**Li6BiP (P-6m2): choosing the biaxial strain in the (0001) plane to obtain a given band gap**

At what biaxial strain in the (0001) plane does the band gap of Li6BiP (P-6m2) come to 0.33 eV, within a tolerance of 0.01 eV? This is settled by calculations at the SCAN level in VASP. The crystal structures had previously been relaxed with PBE. Calculations are, however, available only at -1.5, -0.75, 0, +0.75 and +1.5 %, so the answer must be drawn from these settings alone.

We begin at 0 %, which gives 0.45 eV. This is too high, and a single run does not show in which direction to proceed, so a second run is made at −0.75 %. It gives 0.39 eV.

A straight line through the last two runs reaches the target at about −1.50 %. The nearest available setting is −1.5 %, which gives 0.33 eV. The target of 0.33 eV is thereby met to within the tolerance, and the search stops here.

The runs described above are listed in the table below, in the order in which they were carried out.

| strain (%) | band gap (eV) |
|---|---|
| 0 | 0.45 |
| −0.75 | 0.39 |
| −1.5 | 0.33 |